We looked for the pressure at which the minimum direct gap of ZrHfO4 (P4/mmm) comes to 3.41 eV, give or take 0.01 eV. All runs were done with PBEsol in VASP 6.6.1. The available runs cover 0, 5, 10 and 15 GPa, and nothing in between or beyond.

A first calculation at 0 GPa comes out at 3.36 eV. At the end of the range, the first run gave a value that is too low. That leaves settings on one side only. Next is 10 GPa, which gives 3.45 eV. From the last two runs, a linear estimate gives roughly 5.6 GPa. The next run is at 5 GPa, the nearest available, and gives 3.41 eV. That is within the tolerance, so the search stops here.

To keep track, the runs above are listed again in the table, in the same order in which they were made.

| pressure (GPa) | minimum direct gap (eV) |
|---|---|
| 0 | 3.36 |
| 10 | 3.45 |
| 5 | 3.41 |